Task: which of 11 crystals that contain oxygen has a mean nearest-neighbour distance of 2.25 Å, within 0.02 Å? We calculate the mean nearest-neighbour distance with rVV10 in VASP, one candidate at a time. We already know the mean atomic mass of all candidates. The table gives it.

| candidate | structure | mean atomic mass (u) |
|---|---|---|
| H4CN2O | P-42_1m | 8 |
| SiGeSn2O8 | I-4m2 | 39 |
| HfCdCu2O4 | P4mm | 60 |
| SnPbO2 | Cmc2_1 | 89 |
| CdO | P4/nmm | 64 |
| CdGe2SnO5 | P3m1 | 51 |
| Zr2SiGeO8 | I-4m2 | 34 |
| CdSnO2 | P4mm | 66 |
| W3MoO8 | P-6m2 | 65 |
| GeSn3O4 | Cm | 62 |
| ScZnGaO4 | R3m | 35 |

Among crystals that contain oxygen, the mean nearest-neighbour distance is mostly larger where the mean atomic mass is higher. This is known from earlier results. We choose candidates with it in mind. Candidate 1 is HfCdCu2O4. We get a mean nearest-neighbour distance of 2.12 Å. Too low. We move to a higher mean atomic mass and choose W3MoO8, whose mean atomic mass is 65 u. The result is 2.07 Å. With W3MoO8, we are further from the target than before. The rule of thumb is not exact, and the mean atomic mass is not the whole story. We continue. Since the value lies below the target, CdSnO2 is chosen for its higher mean atomic mass of 66 u. Its result is 2.25 Å. This value is close enough to 2.25 Å. We have found our crystal.